The task is to pick out, from 14 crystals with the half-Heusler structure, one that has an elastic constant C12 of 57.3 GPa within 5.0 GPa. We calculate the elastic constant C12 for a single candidate at a time with MACE-MPA-0, run in MACE 0.3.16.

For each candidate we also know the mean nearest-neighbour distance from previous calculations. These values are collected in the following table.

```
candidate  mean nearest-neighbour distance (Å)
InNiSb                                   2.730
TiFeP                                    2.375
TaPtSi                                   2.580
NbNiSi                                   2.449
NiMoSi                                   2.422
HfCoSi                                   2.493
LuAuSn                                   2.875
YAuSn                                    2.923
NbCoPb                                   2.638
CaLiBi                                   3.113
HfPtGe                                   2.671
NbCoGe                                   2.485
FeSiAs                                   2.390
PtGeAs                                   2.646
```

To choose among the candidates, we rely on earlier results for crystals with the half-Heusler structure. In those, a larger mean nearest-neighbour distance has mostly been accompanied by a lower elastic constant C12.

Our first choice is PtGeAs. Its elastic constant C12 turns out to be 97.6 GPa. The result is too high. Following our rule, we turn to LuAuSn, which has a larger mean nearest-neighbour distance of 2.875 Å, and obtain 71.5 GPa. A linear estimate from the last two results gives a mean nearest-neighbour distance of about 3.000 Å. The closest remaining candidate is YAuSn, at 2.923 Å. The result is 63.2 GPa. This is too high, so we next try a crystal with a larger mean nearest-neighbour distance: CaLiBi, whose mean nearest-neighbour distance is 3.113 Å. It gives 20.7 GPa. This is where the search finishes, and it finishes without finding the crystal we wanted. From what we have learned so far, and following the rule behind the search, its mean nearest-neighbour distance ought to fall between 2.923 Å and 3.113 Å. None of the remaining candidates has a mean nearest-neighbour distance in that interval, so no further runs are needed. For reference, the best result came from YAuSn, at 63.2 GPa.